Among 13 crystals of space group P3m1, we look for one whose minimum direct gap comes to 1.027 eV within 0.100 eV, calculating the minimum direct gap with HSE06 in VASP for one candidate after another. Before these calculations were made, the structures had been relaxed with a different method, PBEsol.

What is known in advance is the mean atomic mass of each candidate, set out below.

```
candidate   mean atomic mass (u)
B3SbAs2                    50.67
Ga3AlN4                    36.52
Al4SbAs2P                  51.31
AlIn5N6                    57.09
CsTiTlF6                   55.46
Mg3Zn3Se5S                 58.00
Zn3Hg3Se5S                102.07
AlGaBN3                    24.92
Cd4TeSe3                  101.77
AlGa5N6                    38.30
Ag2BrCl                    82.77
MgCdTe2                    97.98
Al3InN4                    31.47
```

Earlier results for crystals of space group P3m1 show that those with a higher mean atomic mass mostly have a smaller minimum direct gap. This guides the choice among the candidates.

The search starts with Zn3Hg3Se5S, and the result is 0.500 eV.

The value is below the target, and the next candidate is therefore MgCdTe2, whose mean atomic mass of 97.98 u is lower. Its result is 2.196 eV.

The value is above the target, and the next candidate is therefore Cd4TeSe3, whose mean atomic mass of 101.77 u is higher. Its result is 1.060 eV.

This is the crystal that was sought, and the search ends here.